Question: at what biaxial strain in the (001) plane is the band gap of MgAlGaO4 (Imma) equal to 3.581 eV, within 0.020 eV? Method: PBE calculations with VASP 6.6.1. Keep in mind that runs can be done at -2, -1, 0, +1 and +2 % and nowhere in between.

The search begins at -1 %, which gives 3.857 eV.

The result lies above the target. A second run at -2 % shows which way to go: it gives 3.930 eV.

A straight line through the last two runs reaches the target at about +2.8 %. The nearest available setting is +2 %, which gives 3.539 eV.

Between -1 % and +2 % the result crosses the target. At +1 %, inside that range, it is 3.642 eV.

Here the search ends without a match. The results for +1 % and +2 % bracket 3.581 eV, but neither is close enough. The best available is +2 %, giving 3.539 eV. Straight-line interpolation puts the target at about +1.6 %.